Searching crystals that contain aluminium for a target Debye temperature

We want to find, among 10 crystals that contain aluminium, one with a Debye temperature of 353 K, give or take 10 K. Candidates are calculated one after another with SevenNet-l3i5 in SevenNet.

We already have the volumes per atom of all the candidates from earlier work:

| candidate | volume per atom (Å³) |
|---|---|
| Al2B2SbAs3 (Cm) | 19.5 |
| LuAl4In3O12 (R3) | 10.5 |
| AlW6Si (Pm-3) | 15.7 |
| Al3GaSb2As2 (Pmm2) | 27.1 |
| AlGa2Cd3Bi3Te3 (Cm) | 35.0 |
| Al2Mo4CN (P-3m1) | 13.3 |
| Al3As2P (Imm2) | 22.5 |
| Th2Al (I4/mcm) | 28.2 |
| AlGa3In2N6 (P31m) | 12.9 |
| Al4AsP3 (R3m) | 21.4 |

For crystals that contain aluminium, previous results suggest that the Debye temperature is usually lower when the volume per atom is larger. This steers the search.

1. A first calculation, for Al4AsP3, yields a Debye temperature of 456 K.
2. This is above the target, so we move to a crystal with a larger volume per atom, namely Al3GaSb2As2 (27.1 Å³), which gives 262 K.
3. The last two results, taken on a straight line, reach the target at a volume per atom of approximately 24.4 Å³. The candidate closest to this value is Al3As2P (22.5 Å³), for which the result is 382 K.

Across three runs, nothing turned up. The results and the search rule together point to a volume per atom somewhere between 22.5 Å³ and 27.1 Å³, and no remaining candidate has a value there. Of those calculated, Al3As2P came closest, with 382 K.